For PbO2 (rutile), the share of Pb replaced by Ge is varied until the maximum zone-centre vibration frequency reaches 730 cm⁻¹, within 7 cm⁻¹. Each value comes from PET-OMAD-S in UPET 0.3.1. The calculations can be run at 25, 50, 75 and 100 % and at no other settings.

Starting at 75 %, the result is 786 cm⁻¹. That is too high, and one run does not show which way to go, so a second run is made at 50 %. It gives 729 cm⁻¹. The result lies within the tolerance, and the search ends after two runs.